## Finding the biaxial strain in the (0001) plane at which SiGe2Sn (R3m) reaches a target in-plane stress

The in-plane stress of SiGe2Sn (R3m) depends on the biaxial strain in the (0001) plane. Using PBEsol in Quantum ESPRESSO, we search for the setting that brings it to -4.45 GPa, within 0.40 GPa. The setup permits calculations at -3, -1.5, +1.5 and +3 %, and no other values can be chosen.

The run at +1.5 % serves as a starting point and gives 2.03 GPa. The value obtained so far is too high. Since more stretching needs more tensile stress, the next run uses -1.5 %, which gives -2.17 GPa.

A straight line through the last two runs reaches the target at about -3.1 %. The nearest available setting is -3 %, which gives -4.51 GPa. With this value the target of -4.45 GPa is met within the tolerance, and the search is finished.